The task was to determine the pressure that brings the lattice parameter c of H5C5N3O (P-1) to 9.36 Å within 0.04 Å. I used rVV10 in the unnamed plane-wave code for this. The calculations can only be carried out at 0, 2, 4, 6 and 8 GPa, so the answer is limited to these settings.

I began at 0 GPa, which gave 9.77 Å. It is known that pressure usually shortens the lattice parameters. As the value was too high, the next run used 2 GPa, and the result was 9.46 Å.

The value moved toward the target without reaching it. Continuing in the same direction, the run at 6 GPa gave 9.13 Å. The last two runs, joined by a straight line, suggest about 3.2 GPa. At 4 GPa, the nearest setting available, the result was 9.28 Å. The search ends without a suitable setting. Between the neighbouring settings 2 GPa and 4 GPa, the results enclose 9.36 Å, yet both fall outside the tolerance. The nearest is 4 GPa, at 9.28 Å, and linear interpolation places the target at roughly 3.1 GPa.

All runs referred to so far appear in the table below, in the sequence in which they were performed.

| pressure (GPa) | c (Å) |
|---|---|
| 0 | 9.77 |
| 2 | 9.46 |
| 6 | 9.13 |
| 4 | 9.28 |